Selecting from films that contain cadmium by ionisation energy

The aim is to find, among 12 films that contain cadmium, one with an ionisation energy of 4.364 eV (tolerance 0.090 eV). Each candidate is calculated in turn with PBEsol in SIESTA. All crystal structures had been relaxed with PBE before these calculations. The table lists the band gap of each candidate, taken from earlier calculations.

| candidate | crystal structure | film | band gap (eV) |
|---|---|---|---|
| SrCd2Sb2(11-20) | P-3m1 | 7.2 Å | 0.45 |
| Mg3CdO4(010) | C2/m | 6.2 Å | 0.93 |
| ZnCdSeS(11-20) | P3m1 | 6.1 Å | 2.19 |
| Zn4CdSe5(100) | I-4m2 | 8.2 Å | 1.78 |
| CdSnS3(11-20) | R-3 | 9.9 Å | 1.19 |
| CdS(11-20) | wurtzite | 4.2 Å | 2.58 |
| Zn4CdTeS4(010) | R3m | 8.0 Å | 1.85 |
| CdHgAsI(11-20) | R3m | 4.6 Å | 2.20 |
| CdTe(10-10) | P3_221 | 13.3 Å | 1.07 |
| ZnCd4Te5(100) | Imm2 | 4.6 Å | 2.25 |
| Zn4CdSeS4(11-20) | R3m | 3.9 Å | 2.95 |
| Mg2CdO3(10-10) | P-3m1 | 5.4 Å | 0.20 |

Earlier results show that, for films that contain cadmium, the ionisation energy is mostly higher when the band gap is larger. This guides which candidate comes next. The first candidate is CdS(11-20), with an ionisation energy of 6.242 eV. Too high. Next is CdTe(10-10), with the smaller band gap of 1.07 eV, giving 4.381 eV. This lies close enough to the target of 4.364 eV, which makes this crystal the answer.